Using vdW-DF-cx in SIESTA 5.4.2, we calculate the lattice parameter c of 12 crystals with the wurtzite structure one by one until a value of 5.24 Å, within 0.08 Å, is found.

The candidates and their known mean atomic mass are as follows.

| candidate | mean atomic mass (u) |
|---|---|
| GaSb | 96 |
| LiF | 13 |
| MgSe | 52 |
| PtGe | 134 |
| ZnSe | 72 |
| InP | 73 |
| LiBr | 43 |
| GaP | 50 |
| SiC | 20 |
| ZnO | 41 |
| GaN | 42 |
| CdS | 72 |

Among crystals with the wurtzite structure, a higher mean atomic mass mostly goes with a larger lattice parameter c, according to earlier results. The search uses this trend.

For GaP, the first candidate, the lattice parameter c comes out as 6.39 Å. To lower the result, we select LiF, with a lower mean atomic mass of 13 u. Its value is 4.79 Å. Drawing a straight line through the last two points gives a mean atomic mass of about 23 u for the target. SiC, with 20 u, is the nearest of those left and gives 5.09 Å. The value is too low. We therefore turn to ZnO, whose mean atomic mass is higher at 41 u, and obtain 5.25 Å. This crystal meets the target, and no further candidates are examined.